Let's find which share of Ti replaced by Hf brings the volume per atom of TiO2 (rutile) to 10.28 Å³, within 0.10 Å³. The calculations use HSE06 in the unnamed plane-wave code. The set of possible runs is limited to 0, 25, 50, 75 and 100 %.

So first we try 50 %. That gives 11.43 Å³.
That's too high, but one run doesn't tell us which way to go, so we try 0 % next. It gives 10.30 Å³.
That meets the target of 10.28 Å³ within the tolerance. The search took two runs in total.